I looked for the pressure that brings the lattice parameter c of W2MoS9 (Cmmm) to 4.66 Å, within 0.01 Å, using GFN1-xTB in tblite 0.8.0. Runs are limited to 0, 1.5, 3 and 4.5 GPa, and no other settings are available.

First run: 1.5 GPa, giving 4.64 Å. The current value is too low, and pressure usually shortens the lattice parameters. That makes 0 GPa the sensible next step. It gave 4.66 Å. That's within the tolerance, so the search is done.